Determination of the biaxial strain in its plane at which GeSnBi4Te8 (single layer) attains a specified film height

Calculations with PBEsol in GPAW 26.7.0 are carried out at several values of the biaxial strain in its plane until the film height of GeSnBi4Te8 (single layer) lies within 0.02 Å of 10.93 Å. Only the settings 0, +1.2, +2.4 and +3.6 % may be used for the runs.

The search begins at 0 %, which gives 11.07 Å.

At the extreme setting used first, the value was too high. This leaves only the settings on one side to be tried. The run at +1.2 % gives 10.93 Å.

This falls within the tolerance of the target, so the search ends.